**Locating a chosen gap between filled and empty levels among point defects in crystals that contain magnesium**

We screen 12 point defects in crystals that contain magnesium for a gap between filled and empty levels of 1.2 eV, with a tolerance of 0.1 eV. Each calculation uses HSE06 in the unnamed code and treats a single candidate.

Previous calculations provide the change in volume per atom for all candidates. The table below collects them.

<table>
<tr><th>candidate</th><th>crystal structure</th><th>defect</th><th>change in volume (%)</th></tr>
<tr><td>Mg6Se5S</td><td>C2/m</td><td>P-doped, cell of 48 atoms</td><td>0.337</td></tr>
<tr><td>MgMoO4</td><td>C2/m</td><td>V-doped, cell of 24 atoms</td><td>-1.030</td></tr>
<tr><td>MgSnAsP</td><td>I2_12_12_1</td><td>Ge-doped, cell of 32 atoms</td><td>0.491</td></tr>
<tr><td>Mg2SiO4</td><td>P-3m1</td><td>12.5% In</td><td>2.261</td></tr>
<tr><td>BaMgF4</td><td>Cmc2_1</td><td>Cu-doped, cell of 24 atoms</td><td>0.125</td></tr>
<tr><td>MgWO4</td><td>P2/c</td><td>P-doped, cell of 24 atoms</td><td>12.865</td></tr>
<tr><td>MgCu2SiS4</td><td>Pmn2_1</td><td>B-doped, cell of 32 atoms</td><td>-2.511</td></tr>
<tr><td>Mg2AsN3</td><td>Cmc2_1</td><td>P-doped, cell of 48 atoms</td><td>2.713</td></tr>
<tr><td>MgTi2O5</td><td>Cmcm</td><td>S-doped, cell of 48 atoms</td><td>2.513</td></tr>
<tr><td>Mg2Zn2Hg3Te7</td><td>Cm</td><td>14.3% Sb</td><td>-0.361</td></tr>
<tr><td>Mg3BN3</td><td>P6_3/mmc</td><td>16.7% Ge</td><td>2.071</td></tr>
<tr><td>Mg2ZnSe2S</td><td>Cmc2_1</td><td>Cu-doped, cell of 48 atoms</td><td>-0.173</td></tr>
</table>

In earlier results for point defects in crystals that contain magnesium, a larger change in volume per atom usually accompanies a larger gap between filled and empty levels. Candidates are chosen with this in mind. The search begins with B-doped MgCu2SiS4. Its gap between filled and empty levels is 0.0 eV. The result is too low. We therefore pick a crystal with a larger change in volume per atom: P-doped Mg6Se5S, at 0.337 %. It gives 0.0 eV. The value lies below the target, so we move to a larger change in volume per atom. P-doped Mg2AsN3 has 2.713 % and gives 3.5 eV. A linear estimate from the last two results suggests a change in volume per atom near 1.152 %. The closest remaining candidate is Ge-doped MgSnAsP, with 0.491 %. Its result is 0.6 eV. This falls short of the target. The next candidate has a larger change in volume per atom. We choose Mg3BN3 with 16.7% Ge, with 2.071 %, which yields 1.2 eV. This lies within the tolerance, so this crystal is the one looked for.